### Which pressure brings Be4Te3Se (P-4m2) to the wanted mean nearest-neighbour distance?

The task is to find the pressure that brings the mean nearest-neighbour distance of Be4Te3Se (P-4m2) to 2.321 Å, within 0.003 Å. Calculations with LDA in GPAW answer it. We restrict the search to 0, 2, 4 and 6 GPa, since the setup allows runs at these settings only.

The first run, at 4 GPa, gives 2.299 Å. The current value is too low, and pressure usually brings the atoms closer together. The next run therefore uses 0 GPa and returns 2.341 Å.

A linear estimate from the last two runs puts the target near 1.9 GPa. We run the nearest available setting, 2 GPa, and get 2.319 Å. That meets the tolerance, and the search for 2.321 Å ends here.